Which thickness of a film with (101) faces gives Mg4SiGe (P4/mmm) an ionisation energy of 3.541 eV, within 0.010 eV? Runs with PBE in the unnamed code settle this. Calculations can only be run at the following settings: 3.6, 7.2, 10.9 and 14.5 Å.

At 10.9 Å the result is 3.325 eV.

The result is too low. To find the direction a second run is needed: at 7.2 Å it gives 3.408 eV.

Not far enough yet. Going on to 3.6 Å gives 3.547 eV.

The result agrees with the target of 3.541 eV within the tolerance, so no further runs are needed.